At which strain along [0001] under uniaxial stress does Zn3CdTe4 (P3m1) attain a minimum direct gap of 0.71 eV, to within 0.01 eV? This was determined from PBE calculations performed with VASP 6.6.1. Calculations are available only at the following settings: 0, +0.5, +1 and +1.5 %.

An initial calculation at 0 % yields 0.77 eV. The first run used the extreme setting and returned a value that was too high. This left settings on a single side of it, of which +1 % was tried next. The result was 0.71 eV. The result is within the tolerance, so no further runs were required.